Finding the pressure at which SiGe (Pmma) reaches the wanted band gap

The task was to find, by calculation with G0W0@PBEsol in VASP, the pressure at which SiGe (Pmma) has a band gap of 0.71 eV within 0.01 eV. The crystal structures were relaxed beforehand with a different method, PBEsol. Keep in mind that we can run it at 0, 1.5, 3 and 6 GPa, and at no other setting.

The first run was at 0 GPa, with a result of 0.82 eV. Next comes 3 GPa, with a result of 0.78 eV. The reason for this choice is that the first run, at an end of the available settings, gave a value that was too high, which leaves only one side open. The direction was right, but the step was too small. The next run, at 6 GPa, gave 0.71 eV. This result is close enough to 0.71 eV, so no further runs are needed. The search took three runs in total.